Among 12 crystals of four elements, we search for one with a mean nearest-neighbour distance of 1.8995 Å within 0.0300 Å. Candidates are computed one by one using SevenNet-0 in SevenNet. Known values of mean atomic mass for all candidates are given in the following table.

| candidate | structure | mean atomic mass (u) |
|---|---|---|
| Zn3Cd3SeS5 | Pmm2 | 64.4 |
| Al2CoCuRu2 | P4/mmm | 63.1 |
| LiTi2BiO6 | P4/mmm | 40.8 |
| Sr2ZrNbO6 | P4/mmm | 45.5 |
| GePbB2O6 | R-3 | 39.7 |
| ZrHfSi2O8 | I-4 | 37.8 |
| Mg2SiSnN4 | Pc | 31.4 |
| Al2GaInO6 | P-6m2 | 33.5 |
| BaTi2SnO6 | Fm-3m | 44.8 |
| AlAuAsBr | R3m | 94.7 |
| NaLiNb2S6 | R32 | 40.8 |
| ZnCdSn2O4 | P4/mmm | 59.9 |

Within crystals of four elements, previous results link a higher mean atomic mass mostly to a larger mean nearest-neighbour distance. The next candidate is chosen with this in mind.

1. The first candidate, Al2CoCuRu2, gives a mean nearest-neighbour distance of 2.5495 Å.
2. Next is Mg2SiSnN4, whose mean atomic mass of 31.4 u is lower. Its result is 1.8844 Å.

This crystal is the one sought, and the search ends after two runs.